## Target minimum direct gap in crystals of two elements: candidate search

Search among 16 crystals of two elements for a minimum direct gap of 3.6 eV, within 0.3 eV. Method: B3PW91 in PySCF 2.15.1, one candidate per run. The calculations use structures relaxed earlier with r2SCAN.

Candidates and their known mean atomic mass:

```
candidate  structure  mean atomic mass (u)
Cu2S           Pn-3m                  53.1
Sn3As4         P-43m                  93.7
PbTe       NiAs type                 167.4
SiSn        wurtzite                  73.4
PbSe       rock salt                 143.1
TlCl       CsCl type                 119.9
BaSe       rock salt                 108.2
KCl        rock salt                  37.3
SnTe       rock salt                 123.2
KBr        rock salt                  59.5
CdS         wurtzite                  72.2
KCl        CsCl type                  37.3
Si7Ge             Pm                  33.7
PbSe       NiAs type                 143.1
BaS        rock salt                  84.7
BaTe       rock salt                 132.5
```

The choice relies on earlier results for crystals of two elements: where the mean atomic mass is higher, the minimum direct gap is mostly smaller.

PbTe is calculated first: 1.0 eV.

That is too low. Next comes a crystal with a lower mean atomic mass: TlCl, at 119.9 u. It gives 3.2 eV.

From a straight line through the last two points, the target corresponds to a mean atomic mass of about 111.3 u. BaSe, at 108.2 u, comes nearest among those left and yields 3.6 eV.

This is the crystal that was sought. The search ends.